For NbCo6W (P4/mmm), I'm looking for the biaxial strain in the (001) plane that gives a mean nearest-neighbour distance of 2.5230 Å ± 0.0007 Å, using PET-MAD-S 1.6 in UPET 0.3.1. For this check, the available settings are 0, +1.2, +2.4 and +3.6 %, so the answer has to come from one of those.

The first calculation, at +1.2 %, gives 2.5208 Å. The value so far is too low. Since stretching a crystal usually moves its atoms apart, the next run goes to +2.4 %, which gives 2.5232 Å.

That is within the tolerance, so the search stops here. If one wanted exactly 2.5230 Å, interpolation points to about +2.30 %.